# Finding the biaxial strain in the (0001) plane that gives GaBPN (P-6m2) a chosen band gap

The aim is to find the biaxial strain in the (0001) plane at which GaBPN (P-6m2) has a band gap of 1.358 eV, to within 0.005 eV. Each trial setting is calculated with HSE06@PBE using GPAW. The crystal structures used here had been relaxed beforehand with PBE+D3(BJ). Runs are available at -1, -0.5, 0, +0.5 and +1 % and at no other settings.

Starting at 0 %, we get a result of 1.336 eV.

The result is too low, but a single run says nothing about which way to go. A second run at -0.5 % gives 1.313 eV.

A straight line through the last two runs reaches the target at about +0.48 %. The nearest available setting is +0.5 %, which gives 1.358 eV.

The result is close enough to the target of 1.358 eV, and no further runs are needed.